### Exercise: screening crystals that contain magnesium for a target minimum direct gap

Exercise: search 12 crystals that contain magnesium for a minimum direct gap of 2.50 eV. The tolerance is 0.10 eV. We calculate one candidate at a time with PBE in CP2K. Before these calculations, all structures had been relaxed with r2SCAN. The mean atomic mass of each candidate is already known. It is listed below.

\begin{tabular}{lrr}
\hline
candidate & structure & mean atomic mass (u) \\
\hline
Mg2HfGeO6 & R3 & 40 \\
Mg2SiO4 & Pnma & 20 \\
MgAl2C2 & P-3m1 & 20 \\
Mg4Zn3O7 & C2/m & 29 \\
CaMg2Sb2 & P-3m1 & 66 \\
Mg3Zn5S8 & Pm & 41 \\
Ba2MgTeO6 & Fm-3m & 52 \\
Mg3Zn3Al4N8 & C2 & 27 \\
MgTiO3 & C2/m & 24 \\
Mg2GeSnO6 & R3 & 34 \\
MgCd2S3 & Imm2 & 58 \\
Mg2TeS & P4/mmm & 52 \\
\hline
\end{tabular}

We can use a trend found in earlier results for crystals that contain magnesium. In these crystals, the minimum direct gap is mostly smaller where the mean atomic mass is higher. That guides our choice.

Step 1: calculate CaMg2Sb2. The result is 1.35 eV. The last result lies below the target. We pick Ba2MgTeO6, since its mean atomic mass of 52 u is lower. Its result is 2.06 eV. A straight line through the last two results puts the target at a mean atomic mass of about 43 u. Of the remaining crystals, Mg3Zn5S8 comes nearest, with 41 u. It gives 2.53 eV. That is close enough to 2.50 eV. This crystal is our answer.